The question in this section is which of 9 crystals of space group Imma has a maximum zone-centre phonon frequency without LO shift of 359 cm⁻¹, to within 20 cm⁻¹. The maximum zone-centre phonon frequency without LO shift was calculated one candidate at a time with PET-OMat-S in UPET 0.3.1. For each of the candidates, the mean nearest-neighbour distance is known from previous calculations. These values are given below.

```
candidate  mean nearest-neighbour distance (Å)
AlGaS3                                    2.32
MgGaInO4                                  2.05
BaHfSn2O7                                 2.13
PdWS4                                     2.41
Si5Sn2                                    2.45
BaHfV2O7                                  2.03
ZnCoSiO4                                  1.87
AlGaSe3                                   2.47
AlGaTe3                                   2.70
```

For crystals of space group Imma, earlier results suggest that a larger mean nearest-neighbour distance usually goes with a lower maximum zone-centre phonon frequency without LO shift. This trend helped to decide which candidate to try next.

I began with Si5Sn2, which gives 496 cm⁻¹.

Since the result is too high, I moved to AlGaTe3, whose mean nearest-neighbour distance is larger at 2.70 Å, and this gives 302 cm⁻¹.

The result falls short of the target, so AlGaSe3 was chosen for its smaller mean nearest-neighbour distance (2.47 Å). It gives 345 cm⁻¹.

As this falls within the tolerance, this crystal is the one sought, and no further crystals were examined.